The question is which of 10 crystals that contain copper has a volume per atom of 14.041 Å³, within 0.300 Å³. We calculate the volume per atom for one candidate at a time, with PBEsol in VASP.

The table below lists the mean atomic mass of each candidate, which is already known.

```
candidate         mean atomic mass (u)
LaScCuO4 (I4mm)                  44.49
Ti2CoCu (P4/mmm)                 54.55
ScCuSn2O6 (Amm2)                 44.19
ScCu3Se3 (R-3)                   67.50
CuAg2PSe4 (I-4)                  78.27
ZrZn2Cu3 (P-3m1)                 68.77
Mg4GaCuO6 (P2/m)                 27.21
MgCuF4 (Cmmm)                    27.31
Mg2Cu (P6_222)                   37.39
LiCu2P2 (I4/mmm)                 39.20
```

For crystals that contain copper, earlier results indicate that the volume per atom is mostly larger when the mean atomic mass is higher. The next candidate is chosen with this in mind.

We start with CuAg2PSe4 and obtain a volume per atom of 22.656 Å³.

Since we are above the target, we move to a lower mean atomic mass. LiCu2P2, at 39.20 u, gives 13.928 Å³.

The search is complete: this is the crystal we were after, found after two runs.